**Finding the biaxial strain in the (111) plane that gives NaF (rock salt) a chosen volume per atom**

The question here is at which biaxial strain in the (111) plane the volume per atom of NaF (rock salt) reaches 13.17 Å³, within 0.02 Å³. We answer it with calculations using PET-OMat-S in UPET. Keep in mind that runs exist for -0.75, 0, +0.75 and +1.5 % only.

A first calculation at 0 % yields 12.93 Å³. We know that stretching a crystal usually gives it more volume. With the value too low, the next run uses +1.5 % and gives 13.18 Å³. The result lies within the tolerance, and no further runs are needed.